# Finding the biaxial strain in the (10-10) plane at which Al2GaAsP2 (P3m1) reaches a target strain normal to the plane

Finding the biaxial strain in the (10-10) plane at which the strain normal to the plane of Al2GaAsP2 (P3m1) is 1.861 %, within 0.200 %, took several PBE calculations in VASP, which I describe below. I should add that I can only run the calculations at -3, -1.5, +1.5 and +3 % and at nothing in between.

My starting point was -1.5 %, and the result there was 0.948 %.

Since the value was too low and a crystal that is stretched in a plane usually gets thinner across it, the sensible next step was -3 %. It gave 1.962 %. Since this lies within the tolerance, the search was complete after two runs.